Goal: find the biaxial strain in the plane normal to [001] at which the minimum direct gap of ZnGeP2 (chalcopyrite) is 1.00 eV, give or take 0.01 eV. The calculations are done with LDA in the unnamed code. Only a fixed set of settings is available for runs, namely 0, +0.75, +1.5 and +2.25 %.

The first result, at +2.25 %, is 0.91 eV. With the first run at one end of the range and its value too low, the remaining choices all lie on one side. Running +0.75 % gives 1.08 eV. A linear estimate based on the last two runs lands at about +1.46 %. The run at the nearest setting, +1.5 %, gives 0.99 eV. With that, the result is inside the tolerance and no further runs are needed.